We look for a crystal with a volume per atom of 29.574 Å³, give or take 0.700 Å³, among 15 crystals that contain bismuth. Each candidate is calculated in turn with PBEsol in VASP.

For every candidate we already know the mean atomic mass, as listed below.

| candidate | structure | mean atomic mass (u) |
|---|---|---|
| GaBi | CsCl type | 139 |
| Cs3BiBr6 | Fm-3m | 109 |
| MgZrBi2 | R-3m | 133 |
| LaFe2BiO6 | R-3 | 56 |
| Y5Ni2Bi | I4/mcm | 96 |
| TiCdBi2 | R-3m | 145 |
| Ta2FeBiO8 | Cm | 63 |
| B3BiSbAs | P3m1 | 73 |
| Ni6Bi5Sb | R32 | 127 |
| Ti2RuBiO6 | R3 | 50 |
| ScBiO3 | P4mm | 60 |
| Ti2AlBiO6 | P4/mmm | 43 |
| AgBiPI | R3m | 119 |
| CaCuBi | P6_3mc | 104 |
| ScFeBi2O6 | R3 | 61 |

Among crystals that contain bismuth, a higher mean atomic mass mostly goes with a larger volume per atom, according to earlier results. This guided which candidate to try next.

The search begins with Cs3BiBr6. Its volume per atom is 46.475 Å³. The result is above the target. We therefore pick Ti2AlBiO6, whose mean atomic mass is lower at 43 u, and obtain 11.718 Å³. The next candidate is chosen with a straight line through the last two results, which meets the target at a mean atomic mass of about 77 u. This is closest to B3BiSbAs (73 u), which gives 17.230 Å³. Since the value is too low, the next choice is CaCuBi, with a higher mean atomic mass of 104 u. Its result is 22.979 Å³. It is worth recording how this search ended. The runs completed so far, read alongside the search rule, indicate that the crystal we are looking for should have a mean atomic mass between 104 u and 109 u. None of the remaining candidates lies in that window, so the search closes without a result. Of the crystals computed, CaCuBi came closest, with 22.979 Å³.